### Minimum direct gap of BiVO4 (I4_1/amd) as a function of biaxial strain in the (001) plane

The task is to find the biaxial strain in the (001) plane at which the minimum direct gap of BiVO4 (I4_1/amd) reaches 2.61 eV, within 0.02 eV. mBJ+SOC calculations in VASP provide the answer. These calculations use structures previously relaxed with r2SCAN. The setup permits calculations at -2.4, -1.2, 0, +1.2 and +2.4 % and at no other settings.

Starting at 0 %, the result is 2.84 eV. With the value too high and only one run done, we test -1.2 % to find the direction. It returns 2.73 eV. The linear estimate from the last two runs puts the target near -2.5 %. We run the closest setting, -2.4 %, and get 2.62 eV. This is close enough to 2.61 eV to meet the tolerance, so no further runs follow.

For reference, the table lists each run described above in order of execution.

| strain (%) | minimum direct gap (eV) |
|---|---|
| 0 | 2.84 |
| -1.2 | 2.73 |
| -2.4 | 2.62 |